At which strain along [110] under uniaxial stress does the transverse strain of Ba4Sb2O (I4/mmm) come to 0.7 %, within 0.1 %? This is answered with calculations in VASP 6.6.1, using r2SCAN. We can run calculations at the following settings only: -3, -1.5, +1.5 and +3 %.

At +1.5 %, the first run gives -0.4 %.

The current value is too low. From physics, a crystal that is stretched in one direction usually shrinks across it. The search therefore moves to -3 %. This run gives 0.8 %.

This value is close enough to 0.7 %. The search ends after two runs.

An interpolation between the runs puts exactly 0.7 % at about -2.62 %.